This search finds the share of Ga replaced by Al that brings the Poisson's ratio of GaInSeS (Pm) to 0.2628, with a tolerance of 0.0020. All runs were done with MACE-MPA-0+D3(BJ) in MACE 0.3.16. Keep in mind that the calculations are available at 25, 50, 75 and 100 % and at no other settings.

The first run, at 25 %, gives 0.2317. We began at the edge of the range of settings, and the value fell short. The search can only continue on the remaining side, and the next candidate is 50 %, giving 0.2431. A linear estimate from the last two runs puts the target near 93 %. We run at 100 %, the closest available setting, and get 0.2626. That meets the target within the tolerance, which ends the search after three runs.